# Longitudinal speed of sound across crystals that contain manganese: searching for a target value

To find which of 12 crystals that contain manganese has a longitudinal speed of sound of 4.8 km/s within 0.1 km/s, I calculated the longitudinal speed of sound for one candidate at a time with PET-OMat-S in UPET.

The table below gives the known mean atomic mass of each candidate.

| candidate | structure | mean atomic mass (u) |
|---|---|---|
| TaMnB2 | Amm2 | 64.38 |
| TaMnFe | Amm2 | 97.24 |
| Mn2Fe9Co | P-6m2 | 55.95 |
| TiMnCo4Sn2 | P4/mmm | 71.99 |
| Mn3Co2NiGe6 | Cmmm | 64.76 |
| ZrMnNi2 | Amm2 | 65.89 |
| MnCo3Ni | R3m | 58.09 |
| MnFe2Co | P-6m2 | 56.39 |
| MnCoNiPt | P4/mmm | 91.91 |
| MnFeNi2 | P4mm | 57.04 |
| Mg2MnB6 | C2/m | 18.71 |
| MnFe2Co | P3m1 | 56.39 |

Looking at earlier results for crystals that contain manganese, the ones with a higher mean atomic mass mostly show a lower longitudinal speed of sound, so the mean atomic mass serves as a guide in the choice.

The first candidate is MnFe2Co (P-6m2), and its longitudinal speed of sound comes out at 6.3 km/s. We are above the target, so I chose TiMnCo4Sn2, which has a higher mean atomic mass (71.99 u). The calculation gives 5.5 km/s. A linear estimate from the last two results suggests a mean atomic mass of about 85.64 u. Among those left, MnCoNiPt is closest with 91.91 u. Its result is 4.8 km/s. So this crystal is the one, found after three runs.